**Finding the share of Al replaced by Hg that gives AlCu (C2/m) a target lattice parameter a**

Which share of Al replaced by Hg brings the lattice parameter a of AlCu (C2/m) to 12.248 Å, give or take 0.010 Å? The answer comes from PBEsol calculations in the unnamed plane-wave code. At present, the runs are limited to 0, 5, 10 and 20 %.

Starting at 5 % gives a value of 12.016 Å.
The value is below the target. With only one run, the direction is not yet known, so 0 % is tried next and gives 11.960 Å.
A linear estimate from the previous two runs gives about 25.7 %. Next comes 20 %, the nearest available setting, with 12.250 Å.
That result is close enough to 12.248 Å, and the search stops after three runs.